At what pressure does the elastic constant C33 of MgTiO3 (R-3) come to 274.1 GPa, give or take 2.0 GPa? This search answers the question with PET-OMAD-S calculations run in UPET. Runs are available at 0, 2.5, 5 and 7.5 GPa and at no other settings.

A first calculation at 0 GPa returns 253.5 GPa. With the starting setting at the edge of what is available and its result below the target, the search can only proceed in one direction. It moves to 5 GPa, where the calculation returns 274.3 GPa. The result is close enough to the target of 274.1 GPa, and no further runs are needed.